Finding the share of P replaced by As that gives Al3Ga2InP6 (Cm) the wanted lattice parameter c

The goal is a lattice parameter c of 6.83 Å, within 0.01 Å, for Al3Ga2InP6 (Cm). The setting to adjust is the share of P replaced by As, and each run uses PBEsol in the unnamed plane-wave code. For this exercise, the available settings are limited to 0, 33.3, 66.7, 83.3 and 100 %.

We start at 66.7 % and obtain 6.92 Å. The value is too high. One run alone does not tell the direction, so we try 33.3 % next and get 6.83 Å. The target of 6.83 Å is now met within the tolerance, and the search is complete.